For TiW3 (P2/m) I look for the strain along [001] under uniaxial stress that brings the transverse strain to -0.419 % within 0.050 %. The runs are PET-MAD-S 1.6 calculations done in UPET 0.3.1. For this question I am restricted to runs at -1.5, -0.75, +0.75 and +1.5 %.

A first calculation at -1.5 % yields 0.464 %.

The value so far is too high. Since a crystal that is stretched in one direction usually shrinks across it, I move to -0.75 %, which gives 0.232 %.

On a straight line through the last two runs the target lies at about +1.35 %, so I go to +1.5 %, the nearest setting on offer. It gives -0.446 %.

With this value inside the tolerance, the search is complete after three runs.